I looked for the thickness of a hydrogen-capped film with (110) faces at which C (diamond) has a minimum direct gap of 2.13 eV, within 0.04 eV. The runs used PBEsol in VASP 6.6.1. The calculations can only be done at 3.8, 10.1, 16.4 and 22.7 Å, so those are the values to pick from.

I began with a run at 16.4 Å. It came out at 2.01 eV. That was below the target, and one run can't show the direction. A second run at 10.1 Å gave 2.10 eV. This lies within the tolerance of the target. The search took two runs.